At which biaxial strain in the (001) plane does the volume per atom of ScNi2 (cubic Laves) reach 13.29 Å³, within 0.01 Å³? To answer this, calculations with PBEsol in VASP are run at several settings. In answering it, we can draw only on calculations at -1, -0.5, 0, +0.5 and +1 %, the settings at which runs are possible.

We begin at 0 %, where the calculation yields 13.18 Å³. The result up to this point is too low. It is known that stretching a crystal usually gives it more volume, so the setting has to be shifted accordingly, and with +0.5 % the calculation gives 13.23 Å³.

A linear estimate from the last two runs places the target at roughly +1.10 %, so the next run is at the nearest available setting, +1 %. It gives 13.29 Å³. This meets the target of 13.29 Å³ within the tolerance, and so the search is finished.